# Finding the pressure at which SrCa5Li3Pt3 (Cm) reaches a given lattice parameter c

We seek the pressure at which SrCa5Li3Pt3 (Cm) has a lattice parameter c of 7.248 Å, to within 0.020 Å. The lattice parameter c is calculated with PBEsol using the unnamed code. Consider only 0, 0.5, 1 and 2 GPa, since runs at any other setting are not possible here.

Start with 0.5 GPa. The result is 7.342 Å. The value so far is too high. Since pressure usually shortens the lattice parameters, the next setting is 2 GPa. It gives 7.108 Å.

A linear estimate based on the last two runs gives about 1.10 GPa. At 1 GPa, the nearest available setting, the result is 7.255 Å. The result is within the tolerance of the target value, so no further run is needed. The search took three runs.

The following table lists each run in turn, from first to last.

| pressure (GPa) | c (Å) |
|---|---|
| 0.5 | 7.342 |
| 2 | 7.108 |
| 1 | 7.255 |